At what pressure does the change in volume per atom of SiPbAs2 (R3m) come to -11.983 %? A result within 0.800 % is accepted, and each run is made with r2SCAN+D3(BJ) in VASP. Calculations can be carried out at the following settings only: 1.5, 3, 4.5 and 6 GPa.

The search is begun at 6 GPa, where -22.203 % is found. A result that is too low was obtained at the extreme setting used first. Hence only the settings on the remaining side need be considered. With 4.5 GPa, the value -11.836 % is found. This is within the tolerance, and the search is ended. Interpolation between the calculated points places exactly -11.983 % at roughly 4.52 GPa.